The goal is a crystal with a density of 7.77 g/cm³, within 0.40 g/cm³, from among 12 crystals of three elements. Each candidate is computed separately using PBEsol in VASP.

The table gives the known mean atomic mass for every candidate.

```
candidate  structure  mean atomic mass (u)
Mg3Te2S        P-3m1                  60.0
MgAl2Ge2       P-3m1                  44.7
Co8Si3Ge          Pm                  52.4
AgAu2Pt3        Amm2                 181.2
Ca2Ni6P5      I4/mmm                  45.2
Ge5Te4S       I4/mmm                  90.6
LiSbO3           R-3                  35.3
Cs4PdPt         R-3m                 138.9
ScGaPt2      Heusler                 126.2
ScAlN2          R-3m                  25.0
Cu3IO          Pm-3m                  66.7
Sc3InN4        Pm-3m                  38.2
```

Earlier results for crystals of three elements show that those with a higher mean atomic mass mostly have a higher density. This guides the choice. The calculation for ScAlN2, the first candidate, yields 4.25 g/cm³. This is too low, so a crystal with a higher mean atomic mass is next: Cu3IO, with 66.7 u. It gives 7.70 g/cm³. This crystal is the one sought, and the search ends.